Target lattice parameter a for LiLaTi2O6 (I-42m) and the pressure that yields it

Search for LiLaTi2O6 (I-42m): at what pressure is the lattice parameter a equal to 5.3734 Å, within 0.0030 Å? Each run is a PBE calculation in Quantum ESPRESSO. Runs are available only at 0, 1.5, 3 and 4.5 GPa.

The search starts at 0 GPa. The result is 5.4281 Å.

Current value: too high. It is known that pressure usually shortens the lattice parameters. That points to 3 GPa, which gives 5.3906 Å.

A linear estimate from the last two runs puts the target at about 4.4 GPa. The next run is at 4.5 GPa, the nearest setting. Result: 5.3725 Å.

That is close enough to 5.3734 Å. Search done after three runs.